Among 9 films that contain cobalt, I looked for one with a surface energy of 1.960 J/m², within 0.030 J/m². I calculated the surface energy with LDA in VASP 6.6.1, one candidate at a time.

Each candidate's mean nearest-neighbour distance is known from earlier calculations and is given in the following table.

| candidate | crystal structure | film | mean nearest-neighbour distance (Å) |
|---|---|---|---|
| Al2CoCu(110) | P4/mmm | 4.0 Å | 2.447 |
| Sc3CoC4(100) | Immm | 5.1 Å | 1.804 |
| Fe2CoNiB2(110) | Fmm2 | 7.0 Å | 2.012 |
| CoOsSb4(110) | P2/m | 8.5 Å | 2.474 |
| FeCo(110) | CsCl type | 11.7 Å | 2.362 |
| TiCoNi2Si2(010) | Pmc2_1 | 6.8 Å | 2.291 |
| ScNbCo2Sb2(11-20) | R3m | 4.2 Å | 2.340 |
| Fe2CoNi(110) | P4/mmm | 6.0 Å | 2.354 |
| TiFeCoRe(110) | P4mm | 8.3 Å | 2.325 |

The choice of candidates follows earlier results for films that contain cobalt: there, those whose mean nearest-neighbour distance is larger mostly have a surface energy that is lower.

1. The first candidate was TiCoNi2Si2(010). Its surface energy came out as 2.608 J/m².
2. The result was above the target, so the next run was CoOsSb4(110), with its larger mean nearest-neighbour distance of 2.474 Å. It gave 1.160 J/m².
3. A linear estimate from the last two results points to a mean nearest-neighbour distance of about 2.373 Å. Among those left, FeCo(110) with 2.362 Å comes closest, and its result was 2.807 J/m².
4. From a linear estimate through the last two results, the target lies near a mean nearest-neighbour distance of 2.420 Å. The closest remaining candidate is Al2CoCu(110), at 2.447 Å. It gave 1.953 J/m².

With this result within the tolerance, the search is over after four runs, and this is the crystal I was after.